For V2Cu3Ir3 (P-4m2), the pressure giving a mean nearest-neighbour distance of 2.5663 Å within 0.0030 Å is searched for, using PET-OMat-S as implemented in UPET. The settings considered here are restricted to 0, 5, 10, 15 and 20 GPa.

The search is begun at 0 GPa, where 2.6191 Å is found.
It is known that pressure usually brings the atoms closer together. With the current value too high, the calculation was therefore repeated at 5 GPa, which yielded 2.6008 Å.
A straight line through the last two runs reaches the target at about 14.4 GPa. The nearest available setting, 15 GPa, gives 2.5682 Å.
With this value, the target of 2.5663 Å is met within the tolerance, so the search was ended after three runs.